Objective: one of 8 point defects in crystals that contain silicon with a substitution energy of 2.1 eV, to within 0.1 eV. Method: LDA in Quantum ESPRESSO, one candidate per run. Earlier calculations give the distance to the site's neighbours of each candidate:

```
candidate   crystal structure                      defect  mean distance to neighbours (Å)
CoNi3Si8                 Pmmm  Zn-doped, cell of 24 atoms                            2.430
SiC                       R3m   B-doped, cell of 40 atoms                            1.933
SiGe                     Pmm2  As-doped, cell of 24 atoms                            2.447
MoSiC2                   P3m1  As-doped, cell of 32 atoms                            2.411
TiSiO4                   Cmmm  Ta-doped, cell of 24 atoms                            1.961
SnSiO4                   Cmmm  In-doped, cell of 24 atoms                            2.080
HfTi3Si8                 C222   V-doped, cell of 24 atoms                            2.634
ZrHf2TiSi8                 Pm  As-doped, cell of 24 atoms                            2.677
```

Previous results for point defects in crystals that contain silicon establish a tendency for the substitution energy to be lower where the distance to the site's neighbours is larger. The search makes use of this. For As-doped ZrHf2TiSi8, the first candidate, the calculated substitution energy is 0.4 eV. The value falls short of the target. In-doped SnSiO4, whose distance to the site's neighbours is smaller at 2.080 Å, is calculated next. It gives 2.0 eV. This crystal meets the criterion. The search ends after two runs.